To find which of 11 crystals that contain selenium comes within 0.10 g/cm³ of a density of 6.85 g/cm³, I ran PBE+D3(BJ) in VASP 6.6.1 for one candidate at a time. The table gives the known mean atomic mass of each candidate.

| candidate | structure | mean atomic mass (u) |
|---|---|---|
| BiSb3Se2S4 | Cm | 86.04 |
| Mo3Se5S | Cm | 79.42 |
| NbWSe4 | Cm | 98.77 |
| Hf2VSnSe8 | P-3m1 | 96.53 |
| ZnSe | NiAs type | 72.18 |
| Sc2SeS2 | P-3m1 | 46.60 |
| TiTeSe | P3m1 | 84.81 |
| InCuP2Se6 | P-31c | 71.41 |
| ZnCdTeSe | P3m1 | 96.09 |
| WMoTe3Se | Pm | 123.59 |
| SbSeBr | Pnma | 93.55 |

Earlier results for crystals that contain selenium point to a rule that holds for most of them: a higher mean atomic mass goes with a higher density. The candidates were picked on that basis.

I started with InCuP2Se6. Its density comes out as 5.22 g/cm³.

The result is below the target, so I took SbSeBr, with a higher mean atomic mass of 93.55 u. It gives 5.51 g/cm³.

The value is too low, so a higher mean atomic mass is needed. NbWSe4, at 98.77 u, gives 8.11 g/cm³.

The last two results give a linear estimate of about 96.24 u for the mean atomic mass. Among the remaining candidates, ZnCdTeSe is nearest at 96.09 u. It gives 5.61 g/cm³.

Since the value is too low, the next choice is Hf2VSnSe8, whose mean atomic mass is higher at 96.53 u. The result is 6.88 g/cm³.

This crystal is the one being sought, so the search ends after five runs.